Selecting from crystals of space group P-4m2 that contain oxygen by density

Calculations with SevenNet-0 in SevenNet 0.13.0 were made, one candidate at a time, to find which of 12 crystals of space group P-4m2 that contain oxygen reached a density of 1.90 g/cm³, within 0.20 g/cm³.

The search made use of the mean atomic mass, known for every candidate, as listed in the following table.

```
candidate      mean atomic mass (u)
ZrHfO4                        55.62
HfTi3O8                       37.51
ZnCdO2                        52.45
ZrHf2Si4SnO16                 38.97
ZrTiO4                        33.85
Rb3K3Ag2O2                    62.14
ZrGeO4                        37.98
LuTaO4                        69.99
HfVO4                         48.90
Ti3SiO8                       24.97
Si3SnO8                       27.58
ScTaO4                        48.32
```

Previous results for crystals of space group P-4m2 that contain oxygen indicated that the mean atomic mass and the density mostly rose together, with a higher mean atomic mass usually meaning a higher density. This informed the selection.

The first candidate was Rb3K3Ag2O2, whose density came out as 3.11 g/cm³. The result was too high. A candidate with a lower mean atomic mass was therefore chosen, ZrHfO4 at 55.62 u, and it gave 8.04 g/cm³. Contrary to the rule of thumb, ZrHfO4 moved the result away from the target. The mean atomic mass evidently did not decide the outcome on its own, and the search went on. As the result lay above the target, Ti3SiO8 was taken next for its lower mean atomic mass of 24.97 u, and it gave 1.82 g/cm³. It was thus the crystal the search had aimed at, and no further candidates were examined.